Among 10 crystals of space group P3m1, we look for an effective electron mass of 0.705 mₑ, give or take 0.020 mₑ. The candidates are calculated one after another using PBEsol in the unnamed plane-wave code.

For each candidate, the band gap is known from earlier calculations and appears below.

| candidate | band gap (eV) |
|---|---|
| MgZn5Se2S4 | 1.599 |
| YGa2InN4 | 0.768 |
| ZrSi3O8 | 4.648 |
| Cu2ICl | 0.447 |
| Mg2CdHgTe4 | 0.567 |
| BaSrPbF6 | 4.766 |
| KLuZnH6 | 0.867 |
| Al6As5P | 1.544 |
| K3NaTeSeO8 | 2.834 |
| MgZn3Se4 | 1.411 |

For crystals of space group P3m1, earlier results suggest a simple guide: a larger band gap usually comes with a larger effective electron mass. The first candidate is Cu2ICl, with an effective electron mass of 0.186 mₑ. We need to go up, so we try a larger band gap: ZrSi3O8 at 4.648 eV, which gives 0.699 mₑ. This crystal is the one we were looking for, and the search stops here.